Calculations with PET-OMat-S in UPET, one candidate at a time, look for a bulk modulus of 222.59 GPa within 4.00 GPa among 10 crystals of space group Pmmn.

From previous calculations, the candidates have the following formation energies:

| candidate | formation energy (eV/atom) |
|---|---|
| ZrVN2 | -1.351 |
| CoCu | 0.110 |
| VNi4Mo | -0.164 |
| MnFeCoNi | 0.044 |
| ZrTiC2 | -0.828 |
| Cu3Pb | 0.163 |
| ScInN2 | -0.823 |
| ZrHfNbCN2 | -1.312 |
| NiPd | 0.030 |
| Sc4GaInN6 | -1.231 |

Earlier results for crystals of space group Pmmn show that a higher formation energy mostly goes with a lower bulk modulus. This guides the choice of candidates.

The first candidate, ZrHfNbCN2, gives 249.20 GPa.

The result is too high, which points to a higher formation energy. The next candidate is therefore ZrTiC2, with a formation energy of -0.828 eV/atom, and it gives 223.77 GPa.

Match found after two runs: this crystal meets 222.59 GPa within tolerance.